**Search over biaxial strain in the (001) plane for the in-plane stress of NiPt3Si4 (Pm)**

The question is which biaxial strain in the (001) plane brings the in-plane stress of NiPt3Si4 (Pm) to 4.02 GPa, within 0.50 GPa. It is answered with PBE in VASP. Values are available at -2, -1, +1 and +2 %. Other settings have no entries.

The first run, at +1 %, gives 2.55 GPa.

Because more stretching needs more tensile stress, a value that is too low calls for a move to +2 %. The run with +2 % gives 4.85 GPa.

No available setting works. +1 % gives a result on one side of 4.02 GPa and +2 % on the other. They are neighbours. Both miss the tolerance. The nearest result is 4.85 GPa, from +2 %. Interpolating between the two gives about +1.6 %.